Calculations at the MACE-MPA-0 level in MACE are used here to find, one by one, which of 10 crystals that contain zinc has a mean nearest-neighbour distance of 2.82 Å, within 0.03 Å. For all candidates the mean atomic mass is known in advance, as the table shows.

```
candidate             mean atomic mass (u)
Mg2ZnCd2CuO6 (Cm)                    41.53
SrZn2AsP (P3m1)                      64.86
ZnPbSe2 (R-3m)                      107.63
Mg2ZnBeTe4 (R3m)                     79.18
Mg3ZnSn2O8 (R-3m)                    35.98
Mg5Zn2O7 (R-3m)                      26.02
ZnAu2Sn2Pb (R3m)                    150.66
ZnAg3 (P6_3/mmc)                     97.25
ZnCoCu4Pb2Se8 (Amm2)                 89.04
Zn4TeSe2S (I-42m)                    72.39
```

Guiding the choice is a rule from earlier results for crystals that contain zinc: a higher mean atomic mass mostly comes with a larger mean nearest-neighbour distance.

The first candidate is Mg2ZnCd2CuO6, with a mean nearest-neighbour distance of 2.02 Å. The value lies below the target. A candidate with a higher mean atomic mass is needed. ZnAu2Sn2Pb, at 150.66 u, gives 2.82 Å. This crystal is the one that was looked for, and the search ends here.